The task is to find which of 9 crystals that contain erbium has a maximum atomic spin moment of 2.65 μB, within 0.01 μB. The maximum atomic spin moment is calculated for one candidate at a time with PBE in VASP 6.6.1. For each candidate, the density of states near the Fermi level is already available from earlier calculations. The values are as follows.

\begin{tabular}{lrr}
\hline
candidate & structure & DOS within 0.2 eV of the Fermi level (states/eV per atom) \\
\hline
ErAlAu & half-Heusler & 2.4 \\
LiErHg2 & Heusler & 1.8 \\
ErCo4Si & P-6m2 & 1.8 \\
ErS & zinc blende & 3.7 \\
ErZn & CsCl type & 2.4 \\
ErFeNiSi2 & I-4m2 & 2.1 \\
ErNiCuSi2 & I-4m2 & 1.1 \\
K3ErI6 & Fm-3m & 0.9 \\
ErPtBi & half-Heusler & 1.9 \\
\hline
\end{tabular}

Earlier results for crystals that contain erbium show that those with a higher density of states near the Fermi level mostly have a smaller maximum atomic spin moment. This guides which candidate to try next.

The first candidate is ErFeNiSi2, and its maximum atomic spin moment comes out as 2.55 μB.

That is too low, so the next candidate has a lower density of states near the Fermi level: ErNiCuSi2, with 1.1 states/eV per atom. It gives 2.59 μB.

Too low, so we choose a lower density of states near the Fermi level. The next candidate is K3ErI6 (0.9 states/eV per atom), which gives 2.65 μB.

That settles it after three runs: this crystal is the one we were looking for.